Which of 14 crystals that contain antimony has a Young's modulus of 32.1 GPa, within 2.0 GPa? We calculate the Young's modulus one candidate at a time with PET-OMAD-S in UPET 0.3.1.

The table below lists the mean nearest-neighbour distance for each candidate, taken from earlier calculations.

| candidate | structure | mean nearest-neighbour distance (Å) |
|---|---|---|
| Mg3Sb2 | P-3m1 | 2.87 |
| La4SbP3 | Pm-3m | 3.06 |
| LiSnSb | Cmc2_1 | 2.94 |
| Al3Ga2InSb6 | P1 | 2.66 |
| AlGaSbAs | Pmm2 | 2.52 |
| Al6Sb5As | Pm | 2.60 |
| In7Sb5As2 | R3m | 2.75 |
| Y3ScSb4 | Pm-3m | 3.03 |
| CoSbS | P2_13 | 2.36 |
| CuPdSb2 | P-3m1 | 2.67 |
| Ba2SbCl | R-3m | 3.37 |
| Al2InSb3 | Imm2 | 2.69 |
| AlInSbP | Cm | 2.52 |
| In5SbAsP3 | R3m | 2.59 |

Earlier results for crystals that contain antimony show that those with a larger mean nearest-neighbour distance mostly have a lower Young's modulus, which helps choose where to look next. First up is LiSnSb, with a Young's modulus of 38.2 GPa. Being too high, this points towards a larger mean nearest-neighbour distance. The candidate Y3ScSb4, with a mean nearest-neighbour distance of 3.03 Å, gives 86.8 GPa. This time the rule of thumb did not hold: Y3ScSb4 took us further from the target. So the mean nearest-neighbour distance is not all that matters here. The search goes on. Being too high, this points towards a larger mean nearest-neighbour distance. The candidate Ba2SbCl, with a mean nearest-neighbour distance of 3.37 Å, gives 32.5 GPa. With that, the crystal we were after is found, after three runs.